### A search of crystals of space group P3 that contain oxygen for a given lattice parameter a

The task is to find, among 8 crystals of space group P3 that contain oxygen, one with a lattice parameter a of 5.279 Å, within 0.020 Å. Candidates are calculated one by one with rigid-ion Morse in LAMMPS. Each candidate's mean atomic mass is already available. The table shows it:

```
candidate	mean atomic mass (u)
Zr2SiGeO8	34
ZrTiSi2O8	27
TiSi3O8	22
Si3GeO8	24
ZrSi3O8	25
Si2GeSnO8	31
Si3SnO8	28
Ti2GeSnO8	35
```

For crystals of space group P3 that contain oxygen, mean atomic mass and lattice parameter a mostly rise together in earlier results. A higher mean atomic mass thus points to a larger lattice parameter a. This rule is limited to crystals of space group P3 that contain oxygen.

First comes Si3SnO8. The calculated lattice parameter a is 5.310 Å. This is too high. The next candidate should have a lower mean atomic mass. ZrTiSi2O8, at 27 u, gives 5.357 Å. With ZrTiSi2O8, the value went the wrong way. The mean atomic mass alone does not decide the outcome. We go on. Since the result is too high, the next choice is ZrSi3O8, with a lower mean atomic mass of 25 u. The calculation gives 5.318 Å. The result is above the target, so we pick a crystal with a lower mean atomic mass. This is Si3GeO8, with 24 u. It yields 5.286 Å. This crystal meets the target. No further candidates are needed.